### Matching a wanted surface energy within films with (11-20) faces

Which of 13 films with (11-20) faces has a surface energy of 1.337 J/m², within 0.070 J/m²? We calculate the surface energy one candidate at a time with PBE in the unnamed plane-wave code.

Earlier calculations already provide the mean nearest-neighbour distance for every candidate, listed here.

| candidate | crystal structure | film | mean nearest-neighbour distance (Å) |
|---|---|---|---|
| CdPbTe2(11-20) | R-3m | 11.2 Å | 2.9746 |
| MgO(11-20) | wurtzite | 5.0 Å | 1.9337 |
| AlInBiAs(11-20) | R3m | 20.1 Å | 2.5977 |
| Si3GeSnC3(11-20) | P3m1 | 5.1 Å | 1.9190 |
| GaAg2Sn(11-20) | P-6m2 | 9.7 Å | 2.7317 |
| MgAlInO4(11-20) | R3m | 6.6 Å | 1.9201 |
| In4P3N(11-20) | R3m | 8.1 Å | 2.3953 |
| CoAg(11-20) | R-3m | 9.5 Å | 2.5273 |
| RuBiO3(11-20) | R3c | 5.8 Å | 2.0045 |
| Zr2Hf2N3(11-20) | R3m | 4.8 Å | 2.1108 |
| ScAlMgO4(11-20) | R3m | 4.9 Å | 1.9075 |
| WSiC2(11-20) | P6_3mc | 4.7 Å | 1.8810 |
| CsKPtBr3Cl3(11-20) | R3m | 15.0 Å | 2.6518 |

For films with (11-20) faces, earlier results link a larger mean nearest-neighbour distance to a lower surface energy in most cases. Candidates are picked with this in mind.

The calculation for MgAlInO4(11-20), the first candidate, yields a surface energy of 1.106 J/m². To raise the value, the next candidate has a smaller mean nearest-neighbour distance. This is WSiC2(11-20) at 1.8810 Å, giving 1.968 J/m². Too high. The next choice is Si3GeSnC3(11-20), whose mean nearest-neighbour distance of 1.9190 Å is larger, and its result is 1.022 J/m². This is too low, so the next candidate has a smaller mean nearest-neighbour distance: ScAlMgO4(11-20), with 1.9075 Å. It gives 1.312 J/m². With this, the crystal that was looked for is found.